**Search over the biaxial strain in the (11-20) plane for a desired strain normal to the plane of Ir (hcp)**

This search looks for the biaxial strain in the (11-20) plane that brings the strain normal to the plane of Ir (hcp) to -1.240 %, with a tolerance of 0.100 %, using MEAM calculations run in LAMMPS 22 Jul 2025. We were able to run the calculations at -3, -1.5, +1.5 and +3 %, and at no other settings.

Starting at +3 %, we obtain -1.505 %. Because a crystal that is stretched in a plane usually gets thinner across it, a result that is too low tells us which side of the range to try next. We therefore choose -1.5 % and obtain 1.038 %.

The values at -1.5 % and +3 % lie on opposite sides of the target, so +1.5 % is chosen next. The result is -0.834 %. The search ends without a setting inside the tolerance. The target of -1.240 % falls between the results for +1.5 % and +3 %, which are adjacent among the available settings, yet both miss it. +3 % comes closest, with -1.505 %. Interpolating linearly between the two gives an estimate of about +2.4 %.